The aim was to find the strain along [110] under uniaxial stress for which the mean nearest-neighbour distance of BaSe (rock salt) equals 3.2754 Å to within 0.0005 Å. To this end, PBEsol calculations were run with Quantum ESPRESSO. No runs can be carried out except at -1.5, -1, -0.5 and 0 %.

The first run, at 0 %, gave 3.2790 Å.
A value that is too high has been obtained up to this point. Since stretching a crystal usually moves its atoms apart, the setting −0.5 % is selected next, and the result is 3.2753 Å.
The tolerance is met, and the search is concluded with two runs in total.